The task for LaTaP2Cl2 (R-3m) is to find the pressure that brings its density to 5.948 g/cm³, within 0.030 g/cm³, using PBE calculations in VASP 6.6.1. Only 0, 2, 4 and 6 GPa are available as settings for the runs.

Run 1, at 0 GPa, comes out at 5.395 g/cm³. With the value too low and the fact that pressure raises the density, 2 GPa is the next setting to run. It yields 5.569 g/cm³. A straight line through the last two runs reaches the target near 6.4 GPa. The nearest available setting is 6 GPa, which gives 5.946 g/cm³. That is within tolerance, so the search stops here.